Au (fcc): which pressure gives a Fermi velocity of 14.41 ×10⁵ m/s, to within 0.01 ×10⁵ m/s? Calculations with r2SCAN in VASP should answer this. We are restricted to 0, 2.5, 5 and 7.5 GPa. Any other setting cannot be run.

Began at 0 GPa and got 14.22 ×10⁵ m/s.

A value below the target at the end of the range leaves only one direction open. The run with 2.5 GPa comes next and gives 14.28 ×10⁵ m/s.

A straight line through the last two runs reaches the target at about 7.9 GPa. Nearest available setting is 7.5 GPa, which gives 14.41 ×10⁵ m/s.

This is close enough to 14.41 ×10⁵ m/s, so the search ends here, after three runs.